**Maximum gap near the Fermi level screening of point defects in crystals that contain copper against a target value**

Using VASP 6.6.1 with LDA, the maximum gap near the Fermi level is calculated for candidates from 8 point defects in crystals that contain copper, one at a time, until one reaches 1.04 eV within 0.03 eV. The distance to the site's neighbours of each candidate is known from earlier calculations and is listed below.

```
candidate,crystal structure,defect,mean distance to neighbours (Å)
CuAsN2,I-42d,"Si-doped, cell of 32 atoms",1.744
CuCl,Pa-3,"Br-doped, cell of 32 atoms",2.419
Mg4CdCuO6,P2/m,4.17% N,2.111
ScInCu2O4,P-3m1,"Zr-doped, cell of 32 atoms",2.106
Cu2O,Pn-3m,"N-doped, cell of 24 atoms",1.775
AlInCu2O4,P2/m,12.5% As,2.460
AlCuO2,P6_3/mmc,25% Pb,2.297
CuBiSeO,P4/nmm,"H-doped, cell of 32 atoms",2.365
```

Among point defects in crystals that contain copper, a larger distance to the site's neighbours has mostly gone with a smaller maximum gap near the Fermi level in earlier results. This trend is used to choose which candidate to try. Starting with H-doped CuBiSeO gives a maximum gap near the Fermi level of 0.31 eV. With the value below the target, a candidate with a smaller distance to the site's neighbours is needed, and Zr-doped ScInCu2O4 (2.106 Å) gives 1.06 eV. The result is within tolerance of the target, which identifies this as the crystal sought.